For Ge3N4 (I-43d), the biaxial strain in the (111) plane is varied until the in-plane stress equals −6.5 GPa within 0.6 GPa. Each run uses PET-OMAD-S in UPET 0.3.1. The settings at which a run can be performed are -1.5, -0.75, +0.75 and +1.5 %, and no intermediate values are available.

The first run, at −0.75 %, gives −3.2 GPa.

With the result too high, the search turns to the side indicated by physics: more stretching needs more tensile stress. Accordingly, −1.5 % is run next and returns −6.5 GPa. That lies within the tolerance, so no further run is needed. Total: two runs.